At which biaxial strain in the plane normal to [111] does the pressure of ZnS (zinc blende) equal -2.17 GPa, within 0.20 GPa? Calculations with PBEsol in the unnamed code settle it. The search is limited to -2.08, -1.25, -0.83, +0.42, +1.25 and +2.08 %. Runs cannot be made at any other setting.

The opening run uses +0.42 %. It yields -0.45 GPa. The value so far is too high. It is known that stretching a crystal lowers the pressure in it. The next setting is therefore +1.25 %. It gives -1.30 GPa.

A straight line through the last two runs reaches the target at about +2.10 %. The nearest available setting is +2.08 %. It gives -2.09 GPa. That is close enough to -2.17 GPa. No further runs are needed.